The density of SiC (R3m) was to be brought to 3.182 g/cm³, within 0.006 g/cm³, by choosing the strain along [0001] under uniaxial stress. Each run used PBEsol in the unnamed plane-wave code. Runs were possible only at 0, +1.5, +3 and +4.5 %.

A first calculation at +3 % returned 3.143 g/cm³. It is known that stretching a crystal usually lowers its density. Because the current value was too low, 0 % was chosen next. It gave 3.221 g/cm³. A linear estimate from the last two runs put the target near +1.5 %. The run at +1.5 %, the closest setting available, gave 3.182 g/cm³. As this lay within the tolerance, the search stopped here, having used three runs.